The strain along [001] under uniaxial stress that gives NbC (rock salt) a chosen Drude plasma energy

For NbC (rock salt), the Drude plasma energy depends on strain along [001] under uniaxial stress. The aim is a value of 7.66 eV, within 0.01 eV. The calculations are done with LDA in VASP 6.6.1. The settings at which a calculation may be performed are restricted to -0.75, 0, +0.75 and +1.5 %.

At +1.5 %, the first run yields 7.57 eV.

An end setting was tried first, and the value was too low. The remaining settings all lie on one side of it. Next comes 0 %, which gives 7.61 eV.

The value moved toward the target. It did not reach it. A run at -0.75 %, further in the same direction, gives 7.66 eV.

The value is close enough to the target. No further runs are needed.